Aim: find the pressure at which the basal-plane Drude plasma energy of PdTe2 (CdI2 type) reaches 6.29 eV, within 0.02 eV. Calculations with PBEsol in the unnamed plane-wave code answer this. Calculations can be done at 0, 1, 2 and 3 GPa and at no other setting.

The search starts at 1 GPa. The result is 6.01 eV. The value is too low. One run does not show the direction. A second run at 3 GPa gives 6.29 eV. The result is close enough to the target. No further run is needed.